This section searches 12 crystals of space group R-3c for one with a minimum direct gap of 5.402 eV. A deviation of 0.200 eV is allowed. Each candidate is calculated separately with mBJ in VASP. The atomic positions and cells were relaxed with r2SCAN beforehand. The following table gives the mean atomic mass of each candidate, which is already known.

```
candidate  mean atomic mass (u)
CdSe3C                    72.27
Al2O3                     20.39
CdCS3                     44.12
MgSiO3                    20.08
Y2O3                      45.16
NiCO3                     23.74
In2O3                     55.53
AgNO3                     33.97
InBO3                     34.73
LiTaO3                    47.18
ZnSe3C                    62.86
NbCuO3                    40.89
```

We use a trend to guide the search. For crystals of space group R-3c, earlier results link a higher mean atomic mass to a smaller minimum direct gap in most cases.

The first candidate is ZnSe3C. Its minimum direct gap comes out as 1.079 eV. Since the value is too low, the search moves to a lower mean atomic mass. The next candidate is AgNO3, with 33.97 u. It gives 2.482 eV. This is too low. The next choice is MgSiO3, which has a lower mean atomic mass of 20.08 u. Its result is 6.152 eV. The last two results define a straight line. On this line, the target lies at a mean atomic mass of about 22.92 u. The next candidate is NiCO3, with 23.74 u. It gives 5.286 eV. The target of 5.402 eV is met within the tolerance. The search over crystals took four runs.